Using PET-OMat-S in UPET, I calculate the density of one candidate at a time until one of 12 crystals that contain ruthenium reaches 5.1 g/cm³, within 0.2 g/cm³.

For every candidate I already know the mean atomic mass, as the following table shows.

| candidate | mean atomic mass (u) |
|---|---|
| Al6Cu3PtRu2 (P4/mmm) | 62.5 |
| Al4Co2AgRu (I4/mmm) | 54.3 |
| ZrRu6Si3Ge3 (P-6m2) | 76.9 |
| IrRuSi4 (P4/mmm) | 67.6 |
| Ru4SiGe (P-6) | 84.2 |
| Ce2Pt3Ru3B4 (P6/mmm) | 101.0 |
| Ni2RuSi6 (Immm) | 43.0 |
| KLaRu2O6 (P4/mmm) | 47.6 |
| CoRu3Mo3 (R3m) | 92.9 |
| PdRuGe (half-Heusler) | 93.4 |
| Co5NiRu (Cm) | 64.9 |
| TiTaCo3Ru3 (P4mm) | 88.6 |

Within crystals that contain ruthenium, the earlier data show that a higher mean atomic mass usually means a higher density. This guides which crystal I look at next.

My first calculation is for Co5NiRu, and it gives 9.5 g/cm³. To bring the value down, I go to a crystal with a lower mean atomic mass: Ni2RuSi6 (43.0 u). It gives 5.1 g/cm³. This candidate is the one I wanted, found after two runs.